Target for this search: a lattice parameter b of 3.72 Å for Zn3TeC (Pmmm), within 0.01 Å, set by choosing the pressure. The runs are done with LDA in GPAW 26.7.0. At present, the calculations can be carried out at 0, 4, 8 and 16 GPa only.

The search begins at 0 GPa, which gives 3.82 Å. So far the result is too high. It is known that pressure usually shortens the lattice parameters. Following this, the search moves to 4 GPa and obtains 3.79 Å. Using a straight line through the two latest results gives about 13.3 GPa, and the run at 16 GPa, the nearest setting, gives 3.72 Å. With this result inside the tolerance, no further runs are needed.